At which biaxial strain in the (001) plane does the volume per atom of Nb8C3N5 (Pmmm) come to 11.02 Å³, within 0.01 Å³? This question is addressed by PBE calculations performed with VASP. No settings other than 0, +0.5, +1 and +1.5 % were included in the calculations.

A first run is performed at 0 % and gives 11.00 Å³. The result to date is too low. It is established that stretching a crystal usually gives it more volume, so the search continues with +1 %, for which a value of 11.11 Å³ is obtained.

As the target is enclosed by the runs at 0 % and +1 %, we proceed to +0.5 %, between them, and obtain 11.05 Å³. Although the results for the adjacent settings 0 % and +0.5 % enclose the target of 11.02 Å³, neither is sufficiently close. The search therefore ends without a match, the best result being 11.00 Å³ for 0 %. Interpolating linearly gives an estimate of roughly +0.20 %.